Calculations with LDA in GPAW 26.7.0 are used to find the biaxial strain in the (010) plane at which the mean nearest-neighbour distance of CeAlGaCu3 (P2/m) comes to 2.5427 Å, within 0.0020 Å. The available runs cover -1.2, 0, +1.2 and +2.4 % and nothing in between.

We start at +2.4 % and obtain 2.5734 Å. So far the result is too high, and stretching a crystal usually moves its atoms apart. That points the search toward 0 %, where the value becomes 2.5571 Å. A linear estimate from the last two results points to about -2.1 %. We run the nearest available setting, -1.2 %, and get 2.5433 Å. This lies close enough to the target to end the search.